The goal is a minimum direct gap of 0.638 eV, within 0.009 eV, for W2Te3Se (P-3m1), and the setting we vary is the pressure. All runs use LDA in SIESTA. Before these calculations, all structures were relaxed with PBE+D3(BJ). Only the settings 0, 1, 2 and 4 GPa are available for runs, so the search is limited to these.

Starting from 0 GPa, the result is 0.592 eV. The first run used the setting at the very end of the range, and its result came out too low. That leaves only the settings on one side of it, so the next run used 2 GPa, which gave 0.681 eV. From a straight line through the previous two points, the target should lie at roughly 1.0 GPa. Running at the nearest setting, 1 GPa, gives 0.637 eV. That is close enough to the target of 0.638 eV, and no further runs are needed.